## The band gap of Cs2SnCl6 (Fm-3m) as a function of pressure

We searched for the pressure that brought the band gap of Cs2SnCl6 (Fm-3m) to 3.061 eV, to within 0.010 eV, using r2SCAN calculations in VASP 6.6.1. Only a fixed set of settings was available for the simulations: 0, 0.5, 1 and 2 GPa.

Starting at 0 GPa, the calculation returned 3.203 eV. An extreme setting opened the search and produced a value above the target. The next step therefore went the only way left, to 1 GPa, where the result was 3.103 eV.

The result moved toward the target without reaching it, so the search continued to 2 GPa, which gave 3.032 eV. Although 3.061 eV fell between the values for 1 GPa and 2 GPa, neither was within the tolerance, and no setting lay between them. 2 GPa was the closer, giving 3.032 eV. A straight-line estimate between the pair placed the target at about 1.59 GPa.

The table below lists every run described above, in the order in which it was made.

| pressure (GPa) | band gap (eV) |
|---|---|
| 0 | 3.203 |
| 1 | 3.103 |
| 2 | 3.032 |